**The biaxial strain in the (001) plane that gives CoF2 (rutile) a chosen density**

Task: find the biaxial strain in the (001) plane at which the density of CoF2 (rutile) reaches 4.664 g/cm³, within 0.008 g/cm³. Calculations with r2SCAN+rVV10 in the unnamed plane-wave code answer this. The available settings are -1.6, -0.8, 0, +0.8 and +1.6 %, and nothing in between can be run.

Run one: -0.8 %, giving 4.740 g/cm³. So far the result is too high, and stretching a crystal usually lowers its density. That points to 0 %, which gives 4.699 g/cm³. From the last two runs, a linear estimate gives roughly +0.68 %. +0.8 % is the nearest setting on offer, and it yields 4.659 g/cm³. That is within the tolerance of the target, so the search ends.